# Screening crystals that contain germanium for a target formation energy

The formation energy of 12 crystals that contain germanium is to be calculated with PBEsol in Quantum ESPRESSO 7.5, one candidate at a time, until one meets −0.47 eV/atom within 0.10 eV/atom. The table below gives the volume per atom of each candidate, taken from earlier calculations.

| candidate | structure | volume per atom (Å³) |
|---|---|---|
| Ge3N4 | P6_3/m | 12.4 |
| Cu2Ge | P4/nmm | 13.3 |
| Ge2SnC | P-4m2 | 19.3 |
| Si2GeC | P-4m2 | 14.9 |
| VInGe2 | R3m | 18.5 |
| HfNiGe2 | Pmn2_1 | 15.6 |
| Pt6SiGe2 | P-6 | 14.9 |
| GeO2 | fluorite | 9.1 |
| Si3GeSnC3 | R3m | 13.8 |
| Hf3Ge | Pm-3n | 19.4 |
| Li2MgGeO4 | C2/m | 8.8 |
| Zr2SiGeO8 | Pm | 10.7 |

Earlier results for crystals that contain germanium show that those with a larger volume per atom mostly have a higher formation energy, and this guided the choice of candidates.

Starting with Ge2SnC, the calculated formation energy is 0.68 eV/atom.

The result is above the target, so HfNiGe2, with a smaller volume per atom of 15.6 Å³, is calculated next and gives −0.43 eV/atom.

The search thus ends with this crystal as the one that was sought.